Using PBEsol in the unnamed plane-wave code, we vary the biaxial strain in the (001) plane for CoNi3Si2Ge2 (Pm) until its volume per atom comes to 12.689 Å³, within 0.030 Å³. The set of possible settings is limited to 0, +1.5, +3 and +4.5 %.

Our first run is at 0 %. It yields 12.334 Å³. Because stretching a crystal usually gives it more volume, a value that is too low calls for +3 % next. This run gives 12.701 Å³. This result is close enough to 12.689 Å³, so we stop here.